The density of crystals of two elements: a search for a wanted value

Here we search 13 crystals of two elements for a density of 9.719 g/cm³, allowing 0.400 g/cm³. The calculations use rSCAN in VASP 6.6.1 and treat one candidate at a time.

Below, the candidates are listed with their mean atomic mass, which we know beforehand.

| candidate | mean atomic mass (u) |
|---|---|
| IrSe2 (rutile) | 116.7 |
| SiO2 (I-42d) | 20.0 |
| Al2O3 (R-3) | 20.4 |
| Mg2Ge3 (C2/m) | 53.3 |
| BaAu5 (P6/mmm) | 187.0 |
| ScGa3 (Cu3Au type) | 63.5 |
| CoPd (P4/mmm) | 82.7 |
| TaGe (Cmmm) | 126.8 |
| NbRu (P4/mmm) | 97.0 |
| HfAu (P4/nmm) | 187.7 |
| Cu3Rh (Cmmm) | 73.4 |
| InPd (CsCl type) | 110.6 |
| AuSn3 (Cu3Au type) | 138.3 |

To choose among the candidates, we use a trend seen in earlier results for crystals of two elements: those with a higher mean atomic mass mostly show a higher density.

We start the search with CoPd and obtain 10.477 g/cm³. We are above the target, and a crystal with a lower mean atomic mass comes next: Cu3Rh, at 73.4 u. Its result is 9.995 g/cm³. This is close enough to the target, so we have found the crystal in question.